# Finding the biaxial strain in the (0001) plane that gives Al4Se3S (P3m1) the wanted maximum zone-centre phonon frequency without LO shift

For Al4Se3S (P3m1), the task is to tune the biaxial strain in the (0001) plane until the maximum zone-centre phonon frequency without LO shift is 475.73 cm⁻¹ to within 0.60 cm⁻¹. The calculations were done with PBE+D3(BJ) in VASP. We can only run at -0.8, 0, +0.8 and +1.6 %, which means the closest match among those is the best we can report.

The first setting tried is 0 %, which gives 471.13 cm⁻¹.

That's too low, and from one run there's no telling which way to go, so the second run is at -0.8 %. It gives 475.56 cm⁻¹.

That's within the tolerance, so the search is done.